Tuning the change in volume per atom of SiSn3O8 (Cmmm) by pressure

At which pressure does the change in volume per atom of SiSn3O8 (Cmmm) reach -2.3 %, within 0.3 %? This is answered here by calculations with LDA in SIESTA. For reference, the available settings are 5, 10, 15 and 20 GPa, and no others.

Starting at 15 GPa, the calculation gives -5.9 %. The value is below the target, and a single run cannot tell the direction, so we try 10 GPa next. The result is -4.2 %. A linear estimate based on the two most recent runs points to about 4.4 GPa. Running at the nearest setting, 5 GPa, gives -2.2 %. With this, the target of -2.3 % is reached within the tolerance, and no further runs are needed.